## Finding the biaxial strain in the (0001) plane that gives TiTaSi2 (R-3m) a chosen mean nearest-neighbour distance

Suppose we need the mean nearest-neighbour distance of TiTaSi2 (R-3m) to be 2.5226 Å, within 0.0006 Å. We find the biaxial strain in the (0001) plane that achieves this by calculating with PBEsol in CP2K 2026.2 at one setting after another. The calculations can only be run at the following settings: -3, -2, -1 and 0 %.

Our first calculation is at 0 %. The result is 2.5261 Å. The result so far is too high. Since stretching a crystal usually moves its atoms apart, the next setting should lie on the side that corrects this, so we ran -2 %, which gave 2.5181 Å.

The last two runs define a straight line, and it meets the target at about -0.9 %. Since -1 % is the nearest setting we can use, we run there and find 2.5224 Å. This meets the target within the tolerance, and the search stops here. All together, three runs were made.